# SiO2 (P4_2/mnm): minimum optical phonon frequency against strain along [001] under uniaxial stress

Which strain along [001] under uniaxial stress gives SiO2 (P4_2/mnm) a minimum optical phonon frequency of 220 cm⁻¹, to within 1 cm⁻¹? Calculations with PBE+D4 in the unnamed code are used to find out. Consider only -1, 0, +1 and +2 %, since runs at any other setting are not possible here.

A first calculation at +2 % gives 224 cm⁻¹.

At the outermost setting the value is too high. The remaining candidates all lie on one side, and the next is +1 %. This run gives 220 cm⁻¹. The result is within the tolerance of the target value, so no further run is needed. The search took two runs.